## A target minimum direct gap among crystals that contain boron

The aim is a minimum direct gap of 1.24 eV (within 0.20 eV) among 11 crystals that contain boron. r2SCAN+rVV10 calculations in VASP treat one candidate at a time.

Earlier calculations give the mean nearest-neighbour distance of each candidate, as listed below.

```
candidate        mean nearest-neighbour distance (Å)
GaB2N3 (Fmm2)                                 1.5180
B2O3 (P3_121)                                 1.3689
Y2InBN4 (Cm)                                  1.8063
BN (R3m)                                      1.4446
GaBN2 (P3m1)                                  1.6903
BAs (P3m1)                                    1.9439
InBN2 (P-62m)                                 1.6302
BaAl2B2O7 (R32)                               1.5619
ScBN2 (Pmm2)                                  1.6123
InBSbP (R3m)                                  2.1936
Al2PbB2O7 (R32)                               1.5474
```

For crystals that contain boron, earlier results show that a larger mean nearest-neighbour distance mostly goes with a smaller minimum direct gap. This trend guides the choice of the next candidate.

For BAs, the first candidate, the calculated minimum direct gap is 0.88 eV. Next is GaBN2, whose mean nearest-neighbour distance of 1.6903 Å is smaller. Its result is 1.11 eV. Matching the target of 1.24 eV, this crystal is the one sought, found after two runs.